# Picking one of the crystals that contain selenium by its minimum direct gap

Which of these 14 crystals that contain selenium has a minimum direct gap of 1.53 eV, within 0.09 eV? To find out, I calculate the minimum direct gap for one candidate at a time with HSEsol in VASP. Before these calculations, the structures had been relaxed with PBE.

Below, each candidate is listed with its mean atomic mass, which was known beforehand.

| candidate | structure | mean atomic mass (u) |
|---|---|---|
| ZnCd4TeSe4 | R3m | 95.85 |
| GeSn2Te2Se | P3m1 | 107.37 |
| Ge3TeSeS | Cm | 76.09 |
| K2CdSiSe4 | I-4 | 66.82 |
| Zn4Te3Se | P3m1 | 90.41 |
| Zn6Te2SeS3 | P31m | 68.55 |
| Li4SiGeSe6 | Cm | 50.19 |
| MgHgTeSe | Pmm2 | 107.87 |
| TaVSe5 | Pmm2 | 89.54 |
| SnPb2SeS2 | P3m1 | 112.70 |
| Sn2Pb3Se3S2 | R-3m | 116.01 |
| ZnCdTeSe | P3m1 | 96.09 |
| K2Au2GeSe4 | Fddd | 95.63 |
| ZnPbSeS | Pmm2 | 95.90 |

Earlier results for crystals that contain selenium show that those with a higher mean atomic mass mostly have a smaller minimum direct gap, so I used that to guide the choice. Starting with Li4SiGeSe6, the result was 2.68 eV. The result lies above the target. The next candidate was Ge3TeSeS, with a higher mean atomic mass of 76.09 u, and it gave 0.26 eV. The linear estimate from the last two results is a mean atomic mass of about 62.50 u. The remaining candidate nearest to that is K2CdSiSe4, at 66.82 u, and it gave 2.83 eV. Drawing a straight line through the last two results, the target should lie near a mean atomic mass of 71.51 u. The closest remaining candidate is Zn6Te2SeS3 (68.55 u), which gave 1.54 eV. That matches the target of 1.53 eV within the tolerance, so this is the crystal I was looking for. It took four runs to find it.